The question here is which biaxial strain in the (001) plane sets the mean nearest-neighbour distance of BaZr2PbO6 (Pmm2) to 2.202 Å, within 0.002 Å, and we answer it with r2SCAN calculations in VASP 6.6.1. Only the settings 0, +1, +2 and +3 % are open to calculation.

A first calculation at +3 % gives 2.221 Å. The value so far is too high. Since stretching a crystal usually moves its atoms apart, the next run moves to +2 %, which gives 2.212 Å. Drawing a straight line through the last two results, we expect the target at about +0.9 %. The nearest setting, +1 %, yields 2.202 Å. This is close enough to the target of 2.202 Å, which ends the search after three runs.